A search among crystals that contain arsenic for a crystal with a given band gap

Among 9 crystals that contain arsenic, we seek one whose band gap equals 1.08 eV within 0.07 eV, evaluating the candidates one after another with HSE06 in the unnamed code. Before these calculations, the structures had been relaxed with PBEsol. The table below gives the known mean atomic mass of each candidate.

| candidate | structure | mean atomic mass (u) |
|---|---|---|
| B4SbAsP2 | Cm | 37.73 |
| AlGa3As2P2 | Cm | 55.99 |
| Al2Ga4SbAs5 | Pm | 69.10 |
| In2SbAs | P-4m2 | 106.58 |
| AlGa2As3 | Pm | 65.20 |
| Ga2InSb3As2P4 | P1 | 74.44 |
| SrAgAs | P4_2/mmc | 90.14 |
| Al3SbAsP | Cm | 51.43 |
| Ca4As2O | I4/mmm | 46.59 |

Earlier results for crystals that contain arsenic show that those with a higher mean atomic mass mostly have a smaller band gap, and this guided the choice of candidates.

We begin with Ca4As2O, which gives 1.92 eV. The result is above the target, so Al2Ga4SbAs5, with a higher mean atomic mass of 69.10 u, is calculated next and gives 1.08 eV. Since this result lies within the tolerance, the crystal is the one sought, and no further candidates were needed.